Task: search 10 crystals that contain boron for a minimum direct gap of 4.17 eV within 0.20 eV, running r2SCAN in Quantum ESPRESSO 7.5 for one candidate at a time. All crystal structures had first been relaxed with rev-vdW-DF2.

The mean atomic mass of each candidate is already known:

| candidate | mean atomic mass (u) |
|---|---|
| AlBN2 (Pmma) | 16.5 |
| AlBN2 (P-6m2) | 16.5 |
| ScBN2 (P3m1) | 20.9 |
| AlB2N3 (Fmm2) | 15.1 |
| BN (wurtzite) | 12.4 |
| BN (rock salt) | 12.4 |
| BP (P-6m2) | 20.9 |
| BP (Fmm2) | 20.9 |
| BN (P-6m2) | 12.4 |
| ScB2N3 (Fmm2) | 18.1 |

Use the trend found earlier for crystals that contain boron: a higher mean atomic mass mostly means a smaller minimum direct gap.

1. Candidate 1 is BN (rock salt), which gives 6.47 eV.
2. Too high, so the next pick has a higher mean atomic mass: AlB2N3, 15.1 u, giving 4.20 eV.

This is the one looked for. It agrees with 4.17 eV within the tolerance.